**Searching over pressure for a target maximum zone-centre phonon frequency without LO shift in Ti3Al (P6_3/mmc)**

At which pressure does the maximum zone-centre phonon frequency without LO shift of Ti3Al (P6_3/mmc) come to 333.80 cm⁻¹, within 2.00 cm⁻¹? I answered this with PET-OMAD-S calculations in UPET 0.3.1. The settings are limited to 0, 1.5, 3 and 4.5 GPa, so any run has to use one of them.

The search began at 0 GPa, with a result of 312.12 cm⁻¹. Starting from the extreme setting gave a result below the target, so there was only one direction left to go. I moved to 1.5 GPa, and the result was 322.89 cm⁻¹. Following a straight line through the last two runs leads to about 3.0 GPa. The nearest available setting, 3 GPa, gave 333.38 cm⁻¹. Since this lies within the tolerance, no further runs were needed. The search took three runs in total.